# Screening crystals of space group P3m1 that contain tellurium by density

Which of 10 crystals of space group P3m1 that contain tellurium has a density of 6.69 g/cm³, within 0.09 g/cm³? We calculate the density with rVV10 in the unnamed plane-wave code, one candidate at a time. For every candidate, the mean atomic mass is already known. It is given in the following table.

| candidate | mean atomic mass (u) |
|---|---|
| Ta2NbWTe3Se2S3 | 106 |
| Re4Te5S3 | 123 |
| Nb3WTe4Se4 | 107 |
| TaMoTe2S2 | 99 |
| MoSnTe4 | 121 |
| Ta3WTe4Se4 | 129 |
| W3Te2Se4 | 125 |
| WTeS | 114 |
| V3WTe4Se4 | 97 |
| W2TeSe3 | 122 |

The choice of candidate is guided by earlier results for crystals of space group P3m1 that contain tellurium, in which a higher mean atomic mass mostly came with a higher density.

The search starts with W3Te2Se4, which gives 8.96 g/cm³. The value lies above the target. We therefore choose a crystal with a lower mean atomic mass, namely V3WTe4Se4 (97 u), which gives 6.76 g/cm³. This crystal is the one we were looking for, so the search ends after two runs.